# The volume per atom of crystals that contain sulfur: a search for a given value

To identify which of 13 crystals that contain sulfur reaches a volume per atom of 26.0 Å³ within 0.8 Å³, the volume per atom is calculated candidate by candidate with PBE as implemented in the unnamed plane-wave code.

For all candidates the mean atomic mass is available beforehand, as given below.

\begin{tabular}{lrr}
\hline
candidate & structure & mean atomic mass (u) \\
\hline
Be2S & I4/mcm & 17 \\
Hf3SnS8 & P3m1 & 76 \\
Ba2S & Cmmm & 102 \\
PtS & rock salt & 114 \\
ScGa5S & P4mm & 61 \\
Cd5Se2S3 & I-4m2 & 82 \\
Si4S & P6/mmm & 29 \\
EuS3 & Immm & 62 \\
ZnCu2GeS4 & I-4 & 49 \\
MgCdS4 & P6/mmm & 44 \\
Ba2SeS & P4/mmm & 96 \\
Be2S & Cmcm & 17 \\
Ga3S2 & Pm-3m & 55 \\
\hline
\end{tabular}

The choice of candidates was guided by earlier results for crystals that contain sulfur, according to which those with a higher mean atomic mass mostly show a larger volume per atom. Calculation of Ba2S as the first candidate yields 39.3 Å³. The result lies above the target. Accordingly, ZnCu2GeS4, whose mean atomic mass of 49 u is lower, is calculated next and gives 19.1 Å³. A straight line through the last two results places the target at a mean atomic mass of about 67 u. Of the remaining candidates, EuS3 comes nearest (62 u) and gives 28.4 Å³. From a straight line through the last two points, the target is expected near a mean atomic mass of 59 u. Among those remaining, ScGa5S (61 u) is nearest, and its calculation gives 25.9 Å³. This crystal meets the target within the tolerance and is thus the one being looked for.